**Searching crystals that contain calcium for a chosen Debye temperature**

Candidates are calculated one after another until one has a Debye temperature of 369.20 K, within 20.00 K. The pool holds 12 crystals that contain calcium. The method is PBEsol in the unnamed plane-wave code.

The following table shows the mean nearest-neighbour distance for each candidate. The values come from earlier calculations.

```
candidate   structure  mean nearest-neighbour distance (Å)
Ca2Sb          I4/mmm                                3.170
Ca3PbF8         Pm-3m                                2.385
BaCa3           Fm-3m                                3.850
Ba2CaTi3O9      P-3m1                                2.122
SrCaSb         I4/mmm                                3.308
CaMg3Se4           Cm                                2.590
CaSnS2           Cmmm                                2.843
CaCl2            Pnnm                                2.717
SrCaSn2O6       Fm-3m                                2.187
Ca2Cl3F        Pmn2_1                                2.530
CaIr2O6         P-31m                                1.999
Ca2In2O5         C2/c                                2.146
```

This search draws on earlier results for crystals that contain calcium. In those, the Debye temperature was mostly lower when the mean nearest-neighbour distance was larger. The next candidate is chosen accordingly. First, SrCaSn2O6 is calculated. It gives 556.59 K. This is above the target. The next candidate should have a larger mean nearest-neighbour distance. The choice is CaCl2 (2.717 Å), which gives 258.05 K. If the last two results are joined by a straight line, the target corresponds to a mean nearest-neighbour distance of roughly 2.520 Å. Among those not yet calculated, Ca2Cl3F (2.530 Å) is nearest, and the result is 310.11 K. The linear estimate from the last two results is a mean nearest-neighbour distance of roughly 2.318 Å. Ca3PbF8, with 2.385 Å, is the closest of those left, and its result is 375.77 K. The target of 369.20 K is met by Ca3PbF8, with 375.77 K. The search used four runs.